Finding the number of layers that gives MoSeS (P-3m1) a desired band gap

We ask at which number of layers the band gap of MoSeS (P-3m1) reaches 1.39 eV, within 0.05 eV, and answer this with SCAN calculations in VASP. All structures were taken from an earlier relaxation with PBE+D3(BJ). Runs are available at 1, 2, 3 and 5 layers and at no other settings.

A first run at 1 layer returns 1.76 eV. Because the first run was already at a limit of the range and came out too high, the remaining choices all fall on one side. 2 layers was next in line and produced 1.36 eV. That result lies within the tolerance, and no further runs were needed. The search took two runs in total.